Screening films with (110) faces that contain silver for work function

Among 16 films with (110) faces that contain silver, the one sought has a work function of 3.909 eV, allowing 0.080 eV. Its work function is obtained candidate by candidate with r2SCAN in the unnamed plane-wave code. The table lists the mean nearest-neighbour distance for each candidate, known from earlier calculations.

| candidate | crystal structure | film | mean nearest-neighbour distance (Å) |
|---|---|---|---|
| MgTiTlAg(110) | F-43m | 4.8 Å | 2.77 |
| ZrAg5(110) | P4/mmm | 8.3 Å | 2.87 |
| Ag4TeSe5(110) | I4/m | 6.2 Å | 2.67 |
| Al3Ag(110) | P2/c | 14.3 Å | 2.75 |
| Zr4AgAu(110) | P4/mmm | 6.9 Å | 2.92 |
| In3Ag2(110) | – | 13 Å, Ag at the surface | 2.91 |
| NiCuAgSn(110) | F-43m | 6.7 Å | 2.61 |
| SrZn2Ag(110) | P4/mmm | 9.7 Å | 2.80 |
| Ag2O3(110) | Fdd2 | 4.0 Å | 1.98 |
| TiAlAg2(110) | P4/mmm | 6.3 Å | 2.73 |
| ZnCuAgPt(110) | – | 9 Å, Ag at the surface | 2.60 |
| AlCoAg(110) | I4mm | 10.2 Å | 2.46 |
| Zn2Cu2AgAuPt2(110) | – | 9 Å, Au at the surface | 2.60 |
| Ti4Al5Ag(110) | P4/mmm | 6.0 Å | 2.77 |
| Mg2ZnAg(110) | Heusler | 11.7 Å | 2.82 |
| LiAg(110) | CsCl type | 11.1 Å | 2.68 |

For films with (110) faces that contain silver, earlier results show that the work function is mostly smaller where the mean nearest-neighbour distance is larger. This rule guides which candidate comes next.

The search opens with ZnCuAgPt(110), whose work function comes out as 4.854 eV. Since the result exceeds the target, ZrAg5(110) follows, its mean nearest-neighbour distance being larger at 2.87 Å. The result is 3.947 eV. This is the crystal the search was looking for, found after two runs.